This section describes a search among 13 crystals that contain palladium for a Debye temperature of 276 K, within a tolerance of 10 K. Each candidate was calculated in turn with PET-OMat-S as implemented in UPET 0.3.1. The table below gives the mean nearest-neighbour distance for each candidate, as obtained in earlier calculations.

```
candidate        structure  mean nearest-neighbour distance (Å)
Mn2Fe2Co10NiPd      I4/mmm                                 2.49
Fe2NiPdB2               Cm                                 2.10
In4AuPd             P4/mmm                                 2.82
ZrPdGe2             Pmc2_1                                 2.62
PdPt3Si4               P-1                                 2.44
Pd5PtSi2Ge            Amm2                                 2.48
TiPdTe2S2             P2/m                                 2.53
CuPdO2                R-3m                                 1.97
Sr2Au3PdGe4     I2_12_12_1                                 2.76
FeNi3PdPt3           P-4m2                                 2.60
TiCoPd3Si10            R3m                                 2.44
Co3Pd3Pt2             P4mm                                 2.60
PdIrGe2             P2_1/c                                 2.49
```

In earlier results for crystals that contain palladium, the mean nearest-neighbour distance and the Debye temperature mostly move in opposite directions, so that a larger mean nearest-neighbour distance goes with a lower Debye temperature. We use this to pick candidates. The first candidate is Co3Pd3Pt2, whose Debye temperature comes out as 331 K. Too high a value calls for a larger mean nearest-neighbour distance. The next candidate is In4AuPd, at 2.82 Å, and it gives 194 K. Since the result is too low, we moved to a smaller mean nearest-neighbour distance and calculated ZrPdGe2 (2.62 Å), obtaining 282 K. That matches the target of 276 K, so this is the crystal sought, found after three runs.